**Finding the biaxial strain in the (100) plane at which LaYNb2O8 (P2) has a given density**

Exercise: at which biaxial strain in the (100) plane does the density of LaYNb2O8 (P2) reach 5.66 g/cm³, within 0.01 g/cm³? We answer this with calculations using PET-OMat-S in UPET. The runs can be done at -0.75, 0, +0.75 and +1.5 %. No other settings are possible.

The first setting is 0 %. The value there is 5.60 g/cm³. The value so far is too low. We know that stretching a crystal usually lowers its density. So the next setting is -0.75 %, on the side this points to. It gives 5.66 g/cm³. This value is close enough to the target of 5.66 g/cm³. The search stops here.